Which of these 10 crystals of space group P3m1 has a Fermi velocity of 4.850 ×10⁵ m/s, to within 0.100 ×10⁵ m/s? We work through them one at a time with PBE in Quantum ESPRESSO. We did not relax the structures again here. They come from an earlier relaxation with PBEsol. Below is the mean atomic mass of each candidate, known before the search starts.

```json
[
  {"candidate": "GaInTeSe", "mean atomic mass (u)": 97.78},
  {"candidate": "TaCrCN", "mean atomic mass (u)": 64.74},
  {"candidate": "TaWCN", "mean atomic mass (u)": 97.70},
  {"candidate": "NiTeSe", "mean atomic mass (u)": 88.42},
  {"candidate": "SiPbBi2", "mean atomic mass (u)": 163.31},
  {"candidate": "ZrHfCN", "mean atomic mass (u)": 73.93},
  {"candidate": "MnFeNi", "mean atomic mass (u)": 56.49},
  {"candidate": "Ni2SO", "mean atomic mass (u)": 41.36},
  {"candidate": "CoIr", "mean atomic mass (u)": 125.58},
  {"candidate": "GaAuTeSe", "mean atomic mass (u)": 118.32}
]
```

Earlier results tell us that for crystals of space group P3m1, the Fermi velocity is mostly higher when the mean atomic mass is higher. That guides the choice here. We start with SiPbBi2, which gives 6.548 ×10⁵ m/s. The result is above the target. We move to a lower mean atomic mass and pick GaAuTeSe (118.32 u), which gives 2.915 ×10⁵ m/s. Below target, so we go to CoIr, whose mean atomic mass is higher at 125.58 u. Result: 3.487 ×10⁵ m/s. End of search, three runs in total. To reach 4.850 ×10⁵ m/s, the crystal would need a mean atomic mass between 125.58 u and 163.31 u, as both the results and the search rule indicate. None of the remaining untried candidates lies there. The closest value we obtained was 3.487 ×10⁵ m/s, for CoIr.